## Finding a crystal with a given Fermi velocity among crystals of the WC type

Goal: one of 9 crystals of the WC type with a Fermi velocity of 14.26 ×10⁵ m/s, within 0.40 ×10⁵ m/s. Candidates are calculated singly with HSE06 in VASP 6.6.1. For the structures, I used the result of a relaxation with r2SCAN done before these runs. For every candidate, the mean atomic mass is known in advance and given below.

```
candidate  mean atomic mass (u)
MoN                          55
GaP                          50
AlP                          29
MoP                          63
NbC                          52
TiTe                         88
BP                           21
VSe                          65
PtRu                        148
```

For crystals of the WC type, earlier results link a higher mean atomic mass to a lower value of Fermi velocity in most cases. I pick candidates with this in mind. First I calculate PtRu and get 4.91 ×10⁵ m/s. Below the target. A crystal with a lower mean atomic mass comes next, VSe with 65 u, giving 6.12 ×10⁵ m/s. That is too low, so I take a crystal with a lower mean atomic mass next: BP, whose mean atomic mass is 21 u. It gives 17.96 ×10⁵ m/s. The straight line through the last two results crosses the target at a mean atomic mass near 35 u. The nearest candidate still open is AlP, with 29 u, and its result is 14.06 ×10⁵ m/s. With this crystal the search is complete after four runs.